The question is which of 14 crystals that contain nitrogen has a band gap of 4.08 eV, within 0.20 eV. The band gap is calculated for one candidate at a time with HSE06@PBE in GPAW. Before these calculations, the structures had been relaxed with a different method, PBE.

Each candidate's mean atomic mass is known beforehand and shown below.

```
candidate           mean atomic mass (u)
Ge3Sn3N8 (P-6)                     49.01
Al2Ga5InN8 (Cm)                    39.34
Al5GaN6 (R32)                      24.06
Al3GaIn4N8 (Pm)                    45.13
Mg2ZnSi3N6 (Cm)                    23.52
Si2N2O (Cmc2_1)                    20.04
ZrSi2N4 (Pm)                       29.06
LiSiNO (Pca2_1)                    16.26
Ga2InN3 (Cmc2_1)                   49.38
Ba2Zr2N3F3 (P-4m2)                 55.61
Si4GePbN8 (R3m)                    36.02
ZrHf2N4 (Pm)                       72.03
Y4Ga3BN8 (Pm)                      42.98
Mg3ZnSi2Ge2N8 (P1)                 28.24
```

Earlier results show that, for crystals that contain nitrogen, those with a higher mean atomic mass mostly have a smaller band gap. The choice of candidates follows this. Starting with Si2N2O, the calculated band gap is 6.40 eV. The value is above the target. A crystal with a higher mean atomic mass is needed, so I took Y4Ga3BN8 (mean atomic mass of 42.98 u), and it gives 1.47 eV. From a straight line through the two most recent results, the target should sit at a mean atomic mass of about 30.84 u. The best match left is ZrSi2N4 at 29.06 u, giving 3.47 eV. Drawing a straight line through the last two points, the target corresponds to a mean atomic mass near 24.81 u. The nearest remaining crystal is Al5GaN6 (24.06 u), which gives 3.99 eV. This crystal matches the target within tolerance, which ends the search.